Which of these 12 crystals of three elements has a volume per atom of 25.347 Å³, within 0.800 Å³? We find out by calculating volume per atom for one candidate after another with MACE-MPA-0 in MACE 0.3.16.

We already have the mean atomic mass for every candidate, listed below.

```
candidate         structure  mean atomic mass (u)
Fe3NiPt                P2/c                  84.3
GeSb2Te4               R-3m                 118.1
Al3InAs4                 Pm                  61.9
CdGeBi2               I-42d                 150.8
YAlO3      cubic perovskite                  32.8
Mg5Zn3Se8               R3m                  59.3
In2TeC                  R3m                  92.3
SiPb2Se4             P2_1/c                 108.3
FeCoNi                 Imm2                  57.8
NaInO                P4/mmm                  51.3
Ga4P3N                Pm-3m                  48.2
GdSc3O6                  Cm                  38.8
```

In crystals of three elements, the trend from earlier results is that the volume per atom is mostly larger where the mean atomic mass is higher. We'll let that guide the choice. First up is Mg5Zn3Se8: 20.478 Å³. This is too low. A crystal with a higher mean atomic mass is next. This is Fe3NiPt, with a mean atomic mass of 84.3 u. It gives 12.708 Å³. So Fe3NiPt took us further from the target, even though mean atomic mass said otherwise. Mean atomic mass is only a rough guide, and the search continues. Since the result is below the target, we pick GeSb2Te4 with its higher mean atomic mass of 118.1 u. That gives 30.430 Å³. From a straight line through the last two results, the target sits at about 108.4 u in mean atomic mass. Nearest of the remaining candidates is SiPb2Se4 (108.3 u), which gives 30.890 Å³. So SiPb2Se4 took us further from the target, even though mean atomic mass said otherwise. Mean atomic mass is only a rough guide, and the search continues. Since the result is above the target, we pick In2TeC with its lower mean atomic mass of 92.3 u. That gives 25.162 Å³. So this is the crystal we were looking for.